The search covers 10 films that contain strontium. Its aim is a surface energy of 0.369 J/m², within 0.020 J/m². Each step is one calculation with r2SCAN+D3(BJ)-ATM in the unnamed plane-wave code. The following table shows the mean nearest-neighbour distance for each candidate. The values come from earlier calculations.

| candidate | crystal structure | film | mean nearest-neighbour distance (Å) |
|---|---|---|---|
| SrTa2O6(11-20) | P-31m | 10.6 Å | 1.9730 |
| Sr2ZrTiO6(100) | I4/m | 8.3 Å | 2.0437 |
| SrF2(311) | fluorite | 10.6 Å | 2.3699 |
| SrCaZn4P4(010) | C2/m | 8.0 Å | 2.4796 |
| SrHfO3(100) | Pnma | 8.7 Å | 2.1036 |
| SrTiO3(100) | I4/mcm | 5.6 Å | 1.9586 |
| Sr2ZnCu2S2O2(100) | I4/mmm | 6.0 Å | 2.2396 |
| Sr2ZnAsP(110) | Cmc2_1 | 16.3 Å | 2.6467 |
| SrCl2(100) | Pnnm | 9.9 Å | 2.8412 |
| SrCu2S2(101) | I4/mmm | 10.7 Å | 2.4397 |

The choice of candidate follows a rule for films that contain strontium. In earlier results, a larger mean nearest-neighbour distance mostly came with a lower surface energy.

For SrCu2S2(101), the first candidate, the surface energy is 0.821 J/m². This is above the target. The next candidate should have a larger mean nearest-neighbour distance. The choice is SrCl2(100) (2.8412 Å), which gives 0.362 J/m². The crystal matches the target within the tolerance. No further candidates are needed.